In this example we have 12 crystals that contain silver and want to find one whose net spin moment per atom is 0.655 μB, within 0.040 μB. The net spin moment per atom is calculated for one candidate at a time, using r2SCAN in VASP 6.6.1. Before these calculations, the crystal structures had already been relaxed with a different method, PBE. For each candidate we also know the density of states near the Fermi level from previous calculations. These values are collected in the following table.

```
candidate   structure  DOS within 0.2 eV of the Fermi level (states/eV per atom)
MnAl2Ag        P4/mmm                                                        0.4
Co2AgIr          P3m1                                                        0.7
Co2Cu4Ag         C2/m                                                        0.5
Ga2Fe3Ag3        Pmmm                                                        0.7
Cd3CoAgRu3       P4mm                                                        0.7
CoCuAg2         P-6m2                                                        0.4
FeAgSO            R3m                                                        0.7
Co2AgRh          P3m1                                                        0.7
Co3Ag          I4/mmm                                                        0.7
CoCuAgSn        F-43m                                                        0.3
Gd2AgGe2       P4/mbm                                                        0.4
TiCoNiAg         P4mm                                                        0.4
```

To choose among the candidates, we rely on earlier results for crystals that contain silver. In those, a higher density of states near the Fermi level has mostly been accompanied by a larger net spin moment per atom.

For CoCuAgSn, the first candidate, the result is 0.427 μB. This is too low, so we next try a crystal with a higher density of states near the Fermi level: MnAl2Ag, whose density of states near the Fermi level is 0.4 states/eV per atom. It gives 0.684 μB. So this is the crystal we were looking for, with a result close enough to 0.655 μB. The search took two runs.